**Selecting from films with (10-10) faces for a required ionisation energy**

The question here is which of 9 films with (10-10) faces has an ionisation energy of 5.686 eV, within 0.060 eV. We calculate the ionisation energy for one candidate at a time, using LDA in CP2K 2026.2. Before these calculations, the structures were relaxed with a different method, r2SCAN. We start from results that are already available. Earlier calculations give the following values of band gap for the candidates.

```
candidate         crystal structure              film  band gap (eV)
Ge3Sn(10-10)                  P-3m1  10.8 Å, H-capped           0.29
MgS(10-10)                   P6_3mc             3.5 Å           1.00
CsCaBr3(10-10)             P6_3/mmc             6.7 Å           4.30
MgTe(10-10)                wurtzite            15.8 Å           2.25
Mg3Se2S(10-10)                P-3m1            13.1 Å           0.58
SiC(10-10)                   P6_3mc  10.7 Å, H-capped           2.61
Al2GaB3N6(10-10)               P31m            12.8 Å           2.65
Al5GaN6(10-10)                 P31m            14.1 Å           3.03
AlGaInAs3(10-10)             P6_3mc             3.5 Å           1.52
```

For films with (10-10) faces, earlier calculations show that the ionisation energy is mostly higher where the band gap is larger. We made use of this trend when choosing candidates. The first candidate is SiC(10-10), and its ionisation energy comes out as 4.937 eV. To bring the value up, we take CsCaBr3(10-10), which has a larger band gap (4.30 eV). This gives 6.397 eV. A linear estimate from the last two results gives a band gap of about 3.48 eV. The closest remaining candidate is Al5GaN6(10-10), at 3.03 eV. It gives 6.029 eV. Too high, so we move to a smaller band gap. The candidate Al2GaB3N6(10-10) has 2.65 eV and gives 5.223 eV. The search is stopped at this point. Taken together, the results and the search rule place the band gap of the wanted crystal between 2.65 eV and 3.03 eV, with 5.686 eV as the aim. No untried candidate has a band gap inside that interval. The nearest value we obtained was 6.029 eV, for Al5GaN6(10-10).